# Solution: choosing the pressure that gives Al2NiRh (P4/mmm) its wanted volume per atom

Question: which pressure gives Al2NiRh (P4/mmm) a volume per atom of 12.511 Å³, within 0.020 Å³? It is answered by runs with PBE in GPAW 26.7.0. Runs can be done only at 0, 1.5, 3, 4.5 and 6 GPa.

The first run, at 0 GPa, gives 12.931 Å³. Here the value is too high. It is known that pressure lowers the volume per atom, so 1.5 GPa is chosen next. The run gives 12.822 Å³. From the last two runs, a linear estimate gives about 5.8 GPa. Of the settings available, 6 GPa is nearest: 12.523 Å³. This is within the tolerance, so the search ends here.